The goal is a crystal with a band gap of 1.36 eV, within 0.10 eV, from among 9 crystals of space group P4/mmm that contain bromine. Each candidate is computed separately using PBEsol in GPAW 26.7.0. The mean nearest-neighbour distance of each candidate is known from earlier calculations and is listed below.

```
candidate    mean nearest-neighbour distance (Å)
Na3I2Br                                   3.3561
CsSnBr2Cl                                 3.0560
Rb2IBr                                    3.5465
Rb3I2Br                                   3.6759
K3I2Br                                    3.5618
Cs3I2Br                                   3.8110
RbAg3IBrCl2                               2.8901
CsSnBrCl2                                 3.0121
SrCaPBr                                   2.9819
```

Previous results for crystals of space group P4/mmm that contain bromine relate the two properties. Those with a larger mean nearest-neighbour distance mostly have a larger band gap, and this directs the choice. The calculation for Rb2IBr, the first candidate, yields 3.93 eV. The value lies above the target. Next comes SrCaPBr, which has a smaller mean nearest-neighbour distance, namely 2.9819 Å, and gives 0.00 eV. Joining the last two results by a straight line gives a mean nearest-neighbour distance of about 3.1773 Å for the target. CsSnBr2Cl, whose mean nearest-neighbour distance is 3.0560 Å, is the nearest remaining choice and gives 0.23 eV. To raise the value, a candidate with a larger mean nearest-neighbour distance is taken: Na3I2Br, at 3.3561 Å. The result is 2.06 eV. The search yields no result. By the rule of the search and the values obtained so far, the required mean nearest-neighbour distance is between 3.0560 Å and 3.3561 Å. The candidates not yet tried all fall outside this range. The closest value, 2.06 eV, belongs to Na3I2Br.